**Mean nearest-neighbour distance of Mg3ZnTe4 (P-43m) as a function of biaxial strain in the (111) plane**

The aim was to find the biaxial strain in the (111) plane at which the mean nearest-neighbour distance of Mg3ZnTe4 (P-43m) reached 2.7211 Å, within 0.0010 Å. This was answered with PBEsol calculations in VASP 6.6.1. The set of settings was fixed in advance at 0, +1.5, +3 and +4.5 %, so runs could be made at these values only.

The first run, at 0 %, gave 2.7022 Å.

With the value so far too low, the search moved to the side indicated by the physics, because stretching a crystal usually moves its atoms apart. The run at +3 % gave 2.7205 Å.

The value lay within the tolerance, which ended the search.